# Finding the share of Ga replaced by As that sets the formation energy of Sc3Ga3In2N8 (Pm)

This search looks for the share of Ga replaced by As at which Sc3Ga3In2N8 (Pm) has a formation energy of -0.72 eV/atom, within 0.02 eV/atom. Each run uses r2SCAN in VASP. Runs are available only at 0, 33.3, 66.7 and 100 %.

Run one is at 100 % and gives -0.47 eV/atom. The starting setting was the most extreme one available. Its value exceeded the target. Settings on the far side do not exist, so the search moved the other way. With 66.7 %, the value is -0.55 eV/atom. The direction was right, and the step was too small. At 0 %, further on, the result is -0.94 eV/atom. A straight line through the last two runs reaches the target at about 38 %. The nearest available setting is 33.3 %. It gives -0.73 eV/atom. The target of -0.72 eV/atom is reached within the tolerance. The search ends here after four runs.